**Tuning the volume per atom of Nb3Br8 (R-3m) by biaxial strain in the (0001) plane**

The aim is to find the biaxial strain in the (0001) plane at which the volume per atom of Nb3Br8 (R-3m) reaches 24.179 Å³, within 0.050 Å³. This is determined by a series of LDA calculations in VASP. Calculations are available only at the following settings: -1, 0, +1 and +2 %.

Starting at −1 %, one obtains 23.861 Å³. The result up to this point is too low. Given that stretching a crystal usually gives it more volume, the setting +1 % is examined next. It gives 24.554 Å³. The last two results, joined by a straight line, point to about −0.1 %. Calculation at the nearest available setting, 0 %, returns 24.203 Å³. This agrees with the target of 24.179 Å³ within the tolerance, and the search ends after three runs.

The runs described above are listed below in the order in which they were carried out.

```
strain (%)  volume per atom (Å³)
−1                        23.861
1                         24.554
0                         24.203
```